### Selecting point defects in crystals that contain carbon by change in volume per atom

Goal: find, among 10 point defects in crystals that contain carbon, a crystal whose change in volume per atom is within 0.2 % of 2.9 %. The change in volume per atom of each candidate is calculated separately with r2SCAN in VASP 6.6.1. The candidates and their distances to the site's neighbours, as obtained in earlier calculations, are as follows.

```
candidate,crystal structure,defect,mean distance to neighbours (Å)
Hf4C3N,R-3m,"Cl-doped, cell of 32 atoms",2.49
ZrV2CN2,P3m1,12.5% S,2.44
Zr2Ti2C3N,R3m,25% Nb,2.25
Hf4CN2,I-4m2,"B-doped, cell of 35 atoms",2.31
ZrTiCN,P4mm,25% V,2.25
ZrSiC2,R3m,25% Sb,2.16
Ti3NbC4,Pmmm,"Si-doped, cell of 32 atoms",2.36
WSiC2,P3m1,"N-doped, cell of 32 atoms",1.93
Hf2TaNbC4,C2/m,25% Y,2.41
Hf3NbC4,R-3m,"S-doped, cell of 32 atoms",2.46
```

The search draws on a trend seen earlier for point defects in crystals that contain carbon: a larger distance to the site's neighbours mostly comes with a larger change in volume per atom.

Candidate 1, Zr2Ti2C3N with 25% Nb, yields 1.0 %.

Since the value is below the target, the next candidate has a larger distance to the site's neighbours: Hf2TaNbC4 with 25% Y at 2.41 Å, giving 3.0 %.

With this result the crystal in question is found, after two runs.